### Band gap across crystals of three elements: looking for a match

Using PBE in ABINIT 10.8.3, I compute the band gap of one candidate after another among 9 crystals of three elements until one is at 1.89 eV to within 0.08 eV. For each candidate I already have the mean atomic mass:

| candidate | structure | mean atomic mass (u) |
|---|---|---|
| RuPb2O4 | I4/mmm | 83 |
| AlGa5N6 | P31m | 38 |
| Ga2InP3 | R3 | 58 |
| CsOs2S6 | Fd-3m | 78 |
| ZrHf3O8 | P-4m2 | 63 |
| Zn5TeSe4 | I-4m2 | 77 |
| HgZnTe2 | P3m1 | 130 |
| In2AsP | P-4m2 | 84 |
| GaAuO2 | P3m1 | 75 |

For crystals of three elements, earlier results suggest that when the mean atomic mass is higher, the band gap is mostly smaller. That guides my next pick.

First run: GaAuO2, with a band gap of 0.00 eV. The result is below the target, so I picked Ga2InP3, with a lower mean atomic mass of 58 u. Result: 0.80 eV. The linear estimate from the last two results is a mean atomic mass of about 35 u. The closest remaining candidate is AlGa5N6, at 38 u, which gives 2.12 eV. The search turns up nothing further. What I have so far, together with the rule behind the search, places the wanted mean atomic mass between 38 u and 58 u. I have no untried candidate in that range. My closest result remains 2.12 eV, for AlGa5N6.